Crystals of four elements: screening by band gap

10 crystals of four elements. Looking for a band gap of 2.48 eV (within 0.07 eV). One calculation per candidate, WC in GPAW. Relaxation was done separately, with PBE. Each candidate's mean atomic mass is already available. Here it is.

```
candidate           mean atomic mass (u)
WMoTeO9 (Amm2)                     45.95
Al4SbAs2P (Cm)                     51.31
Sc3AlGa2N6 (P3m1)                  32.11
Zn6AlGa3O12 (Pm)                   37.29
ZrTiPb2O6 (P4/mmm)                 64.95
KV2SbO8 (R-3)                      32.56
ScInCu2O4 (P2/m)                   43.86
ScGaIn2N4 (P3m1)                   50.04
TiFeCoCu (P4mm)                    56.55
LuScAl2O6 (Pmma)                   36.99
```

For crystals of four elements, a higher mean atomic mass mostly goes with a smaller band gap. That is from earlier results. We use it to pick the next candidate.

Started with ScInCu2O4. Got 1.21 eV.

Too low a result points to a lower mean atomic mass, and Sc3AlGa2N6, at 32.11 u, is calculated next, yielding 2.49 eV.

That matches the target of 2.48 eV. This is the crystal we looked for.